Locating a target formation energy among crystals that contain tungsten

The question here is which of 9 crystals that contain tungsten has a formation energy of -0.55 eV/atom, within 0.03 eV/atom. The formation energy is calculated with PBEsol in VASP, one candidate at a time. We begin from the volume per atom of each candidate, known from earlier calculations and shown in the table below.

```
candidate        volume per atom (Å³)
HfNbWC3 (P3m1)                 11.069
CrWMo2N4 (P3m1)                 9.401
ZrTaW2N4 (R-3m)                10.534
Re2W3 (R-3m)                   15.302
NbAl10W (R-3)                  15.581
WSi2 (fluorite)                16.581
WSi2C3 (I-4m2)                 11.239
TiWC (I-4m2)                   12.649
Zn2FeW (P4/mmm)                13.481
```

Earlier results help here. Among crystals that contain tungsten, those whose volume per atom is larger mostly have a formation energy that is higher, and this guides the choice. Starting with Re2W3, we obtain 0.08 eV/atom. This is too high, so we turn to a crystal with a smaller volume per atom: WSi2C3, with 11.239 Å³. It gives 0.25 eV/atom. Against expectation, WSi2C3 moved away from the target, a reminder that the volume per atom is only a rough guide. Being above the target, this points to a smaller volume per atom, so we try CrWMo2N4 at 9.401 Å³. It yields -0.57 eV/atom. This is the crystal we wanted, and the search ended after three runs.